Screening crystals that contain scandium for a target effective hole mass

Calculations with PBEsol in VASP were run on one candidate at a time to find which of 16 crystals that contain scandium had an effective hole mass of 0.51 mₑ, within 0.04 mₑ. Earlier calculations had already given band gap for every candidate. These values are listed below.

| candidate | structure | band gap (eV) |
|---|---|---|
| Sc2AlInN4 | C2 | 1.537 |
| YSc2Ga2N5 | R-3m | 0.879 |
| Y6ScInN8 | P2/m | 0.401 |
| Sc2GaInS6 | Cm | 1.402 |
| ScAl2BiO6 | R32 | 2.442 |
| LaYSc2O6 | Fm-3m | 2.459 |
| YScO3 | P3m1 | 3.624 |
| ScInAg2S4 | I-4 | 1.454 |
| LaScIn2O6 | R32 | 2.761 |
| Sc3BiO6 | R-3 | 3.005 |
| Y2Sc2Ga3N7 | Imm2 | 0.953 |
| Sc5AlN6 | P-6m2 | 0.676 |
| Y3ScIn2N6 | Pmmm | 0.381 |
| ScInN2 | Amm2 | 0.734 |
| Sc5Al2InN8 | Cmm2 | 0.903 |
| Sc2In2P3F3 | C2 | 0.364 |

In earlier results for crystals that contain scandium, a larger effective hole mass was mostly found where the band gap was larger. This trend guided the search.

Y3ScIn2N6 was calculated first and gave 0.26 mₑ.

The result was below the target, so the next candidate had a larger band gap. This was Sc5Al2InN8 (0.903 eV), which gave 0.49 mₑ.

This crystal met the tolerance, and the search ended with it. In total, two runs were made.